Tuning the mean nearest-neighbour distance of TiWO4 (P-42_1m) by biaxial strain in the (001) plane

To find out which biaxial strain in the (001) plane brought the mean nearest-neighbour distance of TiWO4 (P-42_1m) to 1.9737 Å (within 0.0010 Å), I did a series of calculations in VASP with PBEsol. Only the settings 0, +1.5, +3 and +4.5 % were available for runs, so I could not check anything in between.

The starting point was 0 %, and the run there gave 1.9625 Å. With the result too low, I used the fact that stretching a crystal usually moves its atoms apart to pick the side of the next step. +3 % gave 1.9799 Å. A straight line through the last two runs reached the target at about +1.9 %. The nearest available setting was +1.5 %, which gave 1.9730 Å. The result was within the tolerance, which ended the search after three runs.

The runs described above, in the order they were made, were as follows:

| strain (%) | mean nearest-neighbour distance (Å) |
|---|---|
| 0 | 1.9625 |
| 3 | 1.9799 |
| 1.5 | 1.9730 |